### Which of the films that contain indium has the wanted surface energy?

The goal here is to find, among 13 films that contain indium, a crystal with a surface energy of 0.264 J/m², within 0.030 J/m². Each candidate is calculated separately with PBEsol in VASP 6.6.1. For each candidate we already have the mean nearest-neighbour distance from previous calculations:

```
candidate        crystal structure    film  mean nearest-neighbour distance (Å)
LiInTe2(11-20)                P3m1   6.8 Å                                 2.70
Sc4InN5(100)                  C2/m  18.4 Å                                 2.15
Sr2InPO6(110)                Fm-3m   5.4 Å                                 1.80
GaInTe2(11-20)                R-3m   8.4 Å                                 2.79
InTe(110)                     C2/m  12.4 Å                                 2.90
GaIn4As5(11-20)                R3m   4.2 Å                                 2.53
Ga2In3P5(100)                   C2  18.0 Å                                 2.42
In2SeS(100)                 Pmn2_1   6.0 Å                                 2.50
GaInBi2(001)                 P-4m2  14.4 Å                                 3.00
InAs(110)              zinc blende  10.8 Å                                 2.62
InAg(11-20)                WC type   6.4 Å                                 2.78
InPb(010)                     C2/m   3.4 Å                                 3.15
AlInCu2O4(010)                C2/m   7.6 Å                                 1.87
```

For films that contain indium, a larger mean nearest-neighbour distance has mostly gone together with a lower surface energy in earlier results, and this helps us decide which candidate to try. For GaInTe2(11-20), the first candidate, the calculated surface energy is 0.309 J/m². The value lies above the target. We therefore choose a crystal with a larger mean nearest-neighbour distance, namely InTe(110) (2.90 Å), which gives 0.244 J/m². Since this is close enough to 0.264 J/m², we have found the crystal and stop here after two runs.